The question is which strain along [010] under uniaxial stress gives ScNbPb2O6 (Pmm2) a volume per atom of 14.520 Å³, allowing a deviation of 0.004 Å³. I answer it with MACE 0.3.16, at the MACE-MPA-0 level. The available settings are limited to -1.6, -0.8, 0, +0.8 and +1.6 %. No other settings can be run.

At 0 % the result is 14.490 Å³. Because stretching a crystal usually gives it more volume, a value that is too low tells me which side to search. I choose +1.6 % and obtain 14.552 Å³. From the last two runs, a straight line points to about +0.77 %. At +0.8 %, the nearest available setting, the result is 14.518 Å³. This meets the target of 14.520 Å³ within the tolerance, so no further run is needed.